Locating the biaxial strain in the (0001) plane that sets the volume per atom of CaZrO3 (P3m1)

Calculations with SevenNet-l3i5+D3(BJ) in SevenNet 0.13.0 were used to find the biaxial strain in the (0001) plane at which CaZrO3 (P3m1) has a volume per atom of 12.925 Å³, within 0.020 Å³. The calculations are limited to -2, -1, 0, +1 and +2 %.

At -1 %, the first calculation gave 12.616 Å³. So far the result is too low. It is known that stretching a crystal usually gives it more volume. The search therefore moves to +1 %. There the value is 12.840 Å³.

From the last two runs, a linear estimate puts the target at about +1.8 %. The run at the nearest setting, +2 %, yielded 12.935 Å³. This lies within the tolerance of the target value. No further runs are needed.